**Dependence of the density of ZrHf2TiO8 (C222) on biaxial strain in the (001) plane**

For ZrHf2TiO8 (C222), the biaxial strain in the (001) plane that gives a density of 6.40 g/cm³ within 0.01 g/cm³ is determined with PET-OMAD-S, using UPET. The available settings are limited to 0, +1.2, +2.4 and +3.6 %.

At 0 %, a value of 6.51 g/cm³ is obtained in the first run.

The value obtained so far is too high. Since stretching a crystal usually lowers its density, +2.4 % was run next, and 6.40 g/cm³ was obtained. The tolerance is met, and the search is concluded after two runs.